Goal: find which of 11 crystals that contain indium comes to a minimum direct gap of 0.67 eV, within 0.10 eV. I ran HSE06 in VASP 6.6.1, one candidate after another. I used structures that had already been relaxed with PBE. For each candidate the mean atomic mass is already known and given here.

\begin{tabular}{lrr}
\hline
candidate & structure & mean atomic mass (u) \\
\hline
GaInO3 & Pnma & 46.5 \\
Al3In2BN6 & P3m1 & 33.8 \\
YScInN3 & I4mm & 48.5 \\
Sc3InN4 & Cmmm & 38.2 \\
TaInO4 & Cmmm & 60.0 \\
GaIn3Sb3P & Pmm2 & 101.3 \\
YInSi2O7 & C2 & 33.8 \\
Y2InN3 & Immm & 55.8 \\
Sc3InN4 & P4/mmm & 38.2 \\
InCo3SnS2 & R-3m & 67.8 \\
In3AsP2 & I-4m2 & 80.2 \\
\hline
\end{tabular}

The choice follows a trend seen earlier among crystals that contain indium, where a higher mean atomic mass mostly goes with a smaller minimum direct gap.

For Y2InN3, the first one I calculated, the minimum direct gap is 2.59 eV. Above the target, so I went to a higher mean atomic mass. In3AsP2 (80.2 u) gives 0.83 eV. To bring the value down I chose GaIn3Sb3P, with a higher mean atomic mass (101.3 u). It gives 0.16 eV. After three runs, the search ends without a match. Going by the results so far and the rule I used to pick candidates, the crystal I am after should have a mean atomic mass between 80.2 u and 101.3 u, but none of the untried candidates falls in that range. The closest I got was In3AsP2, at 0.83 eV.